We search 13 crystals of three elements for a crystal whose minimum direct gap is 2.240 eV to within 0.100 eV. Each candidate is calculated separately with r2SCAN, using VASP 6.6.1. All calculations start from structures previously relaxed with PBEsol.

We already have the mean atomic mass for each crystal, as follows.

\begin{tabular}{lrr}
\hline
candidate & structure & mean atomic mass (u) \\
\hline
CdPb2Te3 & P-3m1 & 151.6 \\
LaAlO3 & I4/mcm & 42.8 \\
Li2PdH4 & I4/mmm & 17.8 \\
Sc4AlN5 & C2/m & 27.7 \\
Zr3HfSe8 & P-43m & 90.3 \\
ZrSi3O8 & Cmmm & 25.3 \\
Ga2InAs3 & P3m1 & 79.8 \\
AlB3N4 & P-4m2 & 14.4 \\
Al3GaSe6 & R-3 & 62.4 \\
La2TiO5 & Pnma & 50.7 \\
GaBP2 & P3m1 & 35.6 \\
Mg3ZnO4 & P4/mmm & 25.3 \\
MgZn6O7 & C2/m & 37.8 \\
\hline
\end{tabular}

Earlier results for crystals of three elements show that those with a higher mean atomic mass mostly have a smaller minimum direct gap, and we use this to guide the choice.

1. AlB3N4 is the first candidate. Its result is 4.016 eV.
2. The result lies above the target, so we pick Al3GaSe6, whose mean atomic mass of 62.4 u is higher. Its result is 0.692 eV.
3. From a straight line through the two most recent results, the target corresponds to a mean atomic mass of about 40.0 u. The closest remaining crystal is MgZn6O7 (37.8 u), with a result of 1.880 eV.
4. We next take Sc4AlN5, whose mean atomic mass of 27.7 u is closest to the linear estimate of 30.3 u from the last two results. It gives 1.718 eV.
5. This goes against the rule: Sc4AlN5 is further from the target, not closer. The mean atomic mass evidently does not decide everything, and the search goes on. Since the result is below the target, the next candidate should have a lower mean atomic mass. We choose Li2PdH4 (17.8 u), which gives 2.297 eV.

With this result inside the tolerance, the search stops here, after five runs.